**Target minimum direct gap for CdS (wurtzite): search over the biaxial strain in the (11-20) plane**

We search for the biaxial strain in the (11-20) plane that brings the minimum direct gap of CdS (wurtzite) to 1.283 eV ± 0.010 eV. All runs use rSCAN in Quantum ESPRESSO. Relaxation of the structures was done earlier with PBEsol, not with the method used here. The available settings are -2.4, -1.2, 0, +1.2 and +2.4 %. No other settings can be run.

At 0 %, the first run gives 1.495 eV.

This lies above the target. A second setting, +2.4 %, is tried to find the direction. The result is 1.288 eV.

This value is within the tolerance of the target. The search took two runs in total.